**Screening crystals of space group P3m1 that contain ruthenium for a given formation energy**

Which of 9 crystals of space group P3m1 that contain ruthenium has a formation energy of 0.149 eV/atom, within 0.020 eV/atom? We answer this by calculating the formation energy of one candidate after another with PET-OMat-S in UPET 0.3.1. For each candidate, the mean nearest-neighbour distance from earlier calculations is given below.

```
candidate	mean nearest-neighbour distance (Å)
Pt2RuMo3Si3	2.5137
Ni2RuMo3Si3	2.3987
Al4Ni3Cu2Ru	2.4150
CoCu2Ru	2.5347
Pd2RuMo3Si3	2.5022
Co2NiRu	2.4858
NiIrRu2	2.5926
CoNiRu	2.5164
Ta2CrRuN4	1.9448
```

The choice of candidates follows a trend from earlier results for crystals of space group P3m1 that contain ruthenium: a larger mean nearest-neighbour distance mostly comes with a higher formation energy.

We start with Co2NiRu, which gives 0.113 eV/atom. The value is too low. We therefore turn to CoNiRu, whose mean nearest-neighbour distance is larger at 2.5164 Å, and obtain 0.160 eV/atom. With a result matching 0.149 eV/atom, this crystal is the one sought, identified after two runs.